# Strain along [001] under uniaxial stress and the density of ZnSnP2 (I-42d)

The task is to find the strain along [001] under uniaxial stress at which the density of ZnSnP2 (I-42d) reaches 4.625 g/cm³, within 0.005 g/cm³. PBEsol calculations in VASP provide the answer. We can run calculations only at -3, -1.5, 0, +1.5 and +3 %.

We start at 0 % and obtain 4.581 g/cm³. The current result is too low, and stretching a crystal usually lowers its density. The search therefore tries -1.5 % next and obtains 4.603 g/cm³.

From the last two runs, a linear estimate gives about -3.0 %. The closest setting is -3 %, and it gives 4.625 g/cm³. This lies within the tolerance around the target of 4.625 g/cm³, so the search stops after three runs.